Which of 13 films with (11-20) faces has an electron affinity of 3.70 eV, to within 0.10 eV? To answer this, candidates are calculated one after another with HSE06@PBE, using GPAW. The geometries were not relaxed in the present calculations. They had been relaxed earlier with PBE. For each candidate, the band gap has been determined in earlier calculations. These values are as follows.

| candidate | crystal structure | film | band gap (eV) |
|---|---|---|---|
| GeSnTeSe(11-20) | R3m | 8.5 Å | 1.2 |
| SrMoGeO6(11-20) | P312 | 10.3 Å | 4.1 |
| GaBAs2(11-20) | R3m | 3.7 Å | 2.1 |
| Si3Ge(11-20) | R3m | 3.9 Å, H-capped | 2.8 |
| Al2SbAs(11-20) | R3m | 8.5 Å | 1.5 |
| LaLuO3(11-20) | – | 8 Å, La at the surface | 4.3 |
| Mg2ZnTe2S(11-20) | P3m1 | 4.3 Å | 3.3 |
| LiGaAsI(11-20) | R3m | 6.2 Å | 1.6 |
| K3BrCl2(11-20) | P-6m2 | 8.9 Å | 5.3 |
| Cd2SeS(11-20) | R3m | 8.6 Å | 2.3 |
| Ga2CS(11-20) | R3m | 8.8 Å | 1.5 |
| HfAl2CdO6(11-20) | P-3m1 | 5.1 Å | 4.0 |
| AlAgO2(11-20) | R-3m | 8.7 Å | 2.7 |

For films with (11-20) faces, a larger band gap has mostly been accompanied by a smaller electron affinity in earlier results. This relation is used to direct the search.

The first candidate is HfAl2CdO6(11-20), whose electron affinity comes out as 2.97 eV. The result lies below the target. Accordingly, Mg2ZnTe2S(11-20) was selected, whose band gap of 3.3 eV is smaller. Its calculation yielded 3.00 eV. Since the value falls short of the target, the next candidate was chosen with a smaller band gap. This is Cd2SeS(11-20), at 2.3 eV, and the result was 4.21 eV. Joining the last two results by a straight line gives a band gap of about 2.7 eV for the target. Among those left, AlAgO2(11-20) (2.7 eV) is nearest, and its result was 3.67 eV. The result matches the target of 3.70 eV, so this is the crystal that was looked for.